The task is to find the pressure at which SiO2 (I-42d) has a lattice parameter a of 4.82 Å, within 0.03 Å. Calculations with PET-OMat-S in UPET provide the answer. Only the settings 0, 2.5, 5 and 7.5 GPa are available for runs.

The search begins at 0 GPa, which gives 5.04 Å. The current value is too high. From physics we know that pressure usually shortens the lattice parameters, so 2.5 GPa is the sensible next choice. It yields 4.83 Å. That meets the target within the tolerance. The search ends here, after two runs.